### ZrHfTi4N6 (C2/m): the strain along [001] under uniaxial stress that gives a chosen volume per atom

Goal: the strain along [001] under uniaxial stress at which the volume per atom of ZrHfTi4N6 (C2/m) reaches 10.42 Å³, within 0.01 Å³. Calculations use r2SCAN in the unnamed code. Calculations can be done for 0, +0.8, +1.6 and +2.4 % and for no other settings.

Run 1, at 0 %: 10.29 Å³. The result is too low. From physics, stretching a crystal usually gives it more volume. That points to +1.6 % as the next setting. +1.6 % gives 10.38 Å³.

A straight line through the last two runs reaches the target at about +2.31 %. The nearest available setting is +2.4 %. It gives 10.42 Å³. This is within the tolerance. The search ends here.